Finding the strain along the line at right angles to a shortest lattice vector under uniaxial stress at which WMoO6 (single layer) reaches a target minimum direct gap

We want a minimum direct gap of 2.04 eV for WMoO6 (single layer), within 0.04 eV. The setting to change is the strain along the line at right angles to a shortest lattice vector under uniaxial stress. All runs are PBE calculations in VASP 6.6.1. We can only run the calculation at -2, -1, 0, +1 and +2 %. No other settings are available.

We begin with 0 % and obtain 2.25 eV. We are above the target. To find the direction, we also run at +2 %. This gives 2.61 eV.

By a straight line through the last two runs, the target lies near -1.2 %. The nearest setting is -1 %. It yields 2.03 eV. That is within the tolerance, so the search stops here.

The following table collects the runs described above. The first run made is at the top.

```
strain (%),minimum direct gap (eV)
0,2.25
2,2.61
-1,2.03
```